This search looks for the share of Zr replaced by Ti that brings the lattice parameter c of ZrHfS4 (P-3m1) to 11.38 Å within 0.01 Å. All runs use PBE+D3(BJ) in the unnamed plane-wave code. For now, the runs are limited to the settings 0, 25, 50, 75 and 100 %.

Starting at 100 %, the calculation gives 11.28 Å.

Too low at the extreme setting means the remaining settings are all on one side. The next run uses 50 % and returns 11.38 Å.

This lies within the tolerance, so the search ends here.